The search looks for the share of Ru replaced by Fe that brings the density of states near the Fermi level of CoNiRu2 (Pmmm) to 1.142 states/eV per atom within 0.004 states/eV per atom, using r2SCAN calculations in the unnamed code. The available settings are 0, 6.25, 12.5 and 25 %. Runs at other settings are not possible.

Run 1 at 12.5 %: 1.131 states/eV per atom. This is too low, and one run does not show which way to go, so a second run is made at 25 %. It gives 1.056 states/eV per atom. Since the last step led away from the target, the search turns to 6.25 %, which gives 1.140 states/eV per atom. This meets the target 1.142 states/eV per atom within the tolerance. The search ends here, after three runs.